We seek the biaxial strain in the (001) plane for which the in-plane stress of AlInAsP (Pmm2) equals −0.600 GPa within 0.100 GPa. The calculations are done with MACE-MPA-0 using MACE. Runs were possible only at the settings -1.5, -0.75, +0.75 and +1.5 %.

Run one is at +0.75 %, with a result of 0.600 GPa. The result so far is too high. It is known that more stretching needs more tensile stress. The next run therefore uses −1.5 %. It gives −1.287 GPa. By a linear estimate, the target lies at roughly −0.68 %. The run is made at −0.75 %, the nearest available setting. It returns −0.617 GPa. This is close enough to the target value of −0.600 GPa. The search therefore ends.